### Crystals of space group P6_222: search for a set mean nearest-neighbour distance

The target was a mean nearest-neighbour distance of 2.89 Å, within 0.03 Å, among 11 crystals of space group P6_222. Each candidate was calculated separately with PET-OMAD-S in UPET 0.3.1. Each candidate was listed with its mean atomic mass, which was known beforehand.

| candidate | mean atomic mass (u) |
|---|---|
| ZnS | 48.72 |
| LaAl2B | 50.92 |
| MoC2 | 39.99 |
| MoPb2 | 170.12 |
| TaAs2 | 110.26 |
| TaGe2 | 108.74 |
| WSn2 | 140.42 |
| TiSi2 | 34.68 |
| NbSi2 | 49.69 |
| MoSn2 | 111.12 |
| SiO2 | 20.03 |

In earlier results for crystals of space group P6_222, those with a higher mean atomic mass had mostly shown a larger mean nearest-neighbour distance. The candidates were selected on this basis.

ZnS was calculated first and gave 2.36 Å. The result fell short of the target, and MoSn2, whose mean atomic mass was 111.12 u, was chosen for its higher mean atomic mass. It gave 2.87 Å. With this result, the crystal that had been sought was found after two runs.